**Finding the biaxial strain in the (0001) plane that gives MgAl2SiO6 (P-3m1) the volume per atom we want**

Suppose we want the volume per atom of MgAl2SiO6 (P-3m1) to be 9.824 Å³, give or take 0.030 Å³. What biaxial strain in the (0001) plane is needed? Calculations with PBEsol+D3(BJ), using SIESTA 5.4.2, will tell us. Each calculation has to use one of the settings listed here: -3, -1.5, 0, +1.5 and +3 %.

Starting at -3 %, we obtain 9.351 Å³. So far the value is too low. Since stretching a crystal usually gives it more volume, the next setting to try is 0 %, which gives 9.724 Å³. Fitting a straight line to the last two runs puts the target at about +0.8 %. Running at the nearest available setting, +1.5 %, we obtain 9.887 Å³. Between the neighbouring settings 0 % and +1.5 %, the result passes the target of 9.824 Å³, yet neither lands within the tolerance. The search therefore ends without a match. The nearest result is 9.887 Å³, for +1.5 %, and interpolating in a straight line puts the target at about +0.9 %.